We look for the share of Co replaced by Pt that gives Ti3Co3Si2Ge (P-62m) a formation energy of −0.8133 eV/atom, within 0.0100 eV/atom, using PBE calculations in CP2K. The available runs cover 0, 33.3, 66.7 and 100 % and nothing in between.

Starting from 100 %, the calculation gives −0.8840 eV/atom.

With the first run at an extreme setting already falling short, the search can move in one direction only. It continues with 66.7 % and obtains −0.8138 eV/atom.

With the target reached within the tolerance, no further runs are needed. In total the search took two runs.